**Tuning the volume per atom of Si7Ge4Sn (Cm) by strain along [010] under uniaxial stress**

I searched for the strain along [010] under uniaxial stress that gave Si7Ge4Sn (Cm) a volume per atom of 22.30 Å³ within 0.01 Å³, calculating each setting with PET-MAD-S 1.6 in UPET. Only the settings 0, +0.75, +1.5 and +2.25 % were available for runs, so I could not check anything in between.

My first run was at 0 %. It gave 22.05 Å³. With the result too low, I used the fact that stretching a crystal usually gives it more volume to pick the side of the next step. +0.75 % gave 22.13 Å³.

From a linear estimate based on the last two runs, the target lay at about +2.34 %. I used +2.25 %, the nearest setting available, and got 22.30 Å³. The result was within the tolerance, which ended the search after three runs.